This section reports on a search for the shear strain between [001] and [110] at which CdTe (zinc blende) attains a mean nearest-neighbour distance of 2.803 Å, with a tolerance of 0.001 Å. All runs use PBEsol in the unnamed code. Runs are possible at 0, +1.5, +3 and +4.5 % and at no other settings.

The initial run was made at 0 % and produced 2.810 Å.

The first run used the setting at one end of the range, and its value came out too high. That leaves only the settings on one side, so +3 % is tried next. It gives 2.803 Å.

The result is within the tolerance, so no further runs are required.